We want to find, among 8 antimony-doped crystals, a crystal whose substitution energy is 1.369 eV, allowing 0.040 eV. The substitution energy is calculated for one candidate after another with SevenNet-l3i5+D3(BJ) in SevenNet.

Earlier calculations give the change in volume per atom of each candidate, as listed below.

| candidate | crystal structure | defect | change in volume (%) |
|---|---|---|---|
| WMoSe2S2 | P-6m2 | Sb-doped, cell of 24 atoms | 1.448 |
| W2Mo2Se3S5 | P3m1 | Sb-doped, cell of 36 atoms | 1.788 |
| TaBiO4 | P-1 | Sb-doped, cell of 24 atoms | -0.019 |
| Mo4Te3Se5 | P3m1 | Sb-doped, cell of 36 atoms | -0.141 |
| GaInSeS | Cm | Sb-doped, cell of 36 atoms | 1.228 |
| Ga2CuAgTe2Se2 | C2 | Sb-doped, cell of 40 atoms | -0.124 |
| GeSn3O8 | Immm | Sb-doped, cell of 24 atoms | 1.509 |
| Sn2Se3S | P3m1 | Sb-doped, cell of 24 atoms | -0.418 |

For antimony-doped crystals, earlier results suggest that where the change in volume per atom is larger, the substitution energy is mostly higher as well. That points us toward the next candidate.

1. The search begins with Sb-doped W2Mo2Se3S5, whose substitution energy turns out to be 2.216 eV.
2. We are above the target, so we move to a smaller change in volume per atom and take Sb-doped TaBiO4 (-0.019 %). The result is 0.408 eV.
3. A straight line through the last two results puts the target at a change in volume per atom of about 0.941 %. Of the remaining candidates, Sb-doped GaInSeS comes nearest (1.228 %), and it gives 1.565 eV.

The search closes here without finding the crystal. From what we have computed, and from the rule that steered us, its change in volume per atom ought to lie between -0.019 % and 1.228 %. There is, however, no remaining candidate in that range. Of everything tried, Sb-doped GaInSeS came closest, with 1.565 eV.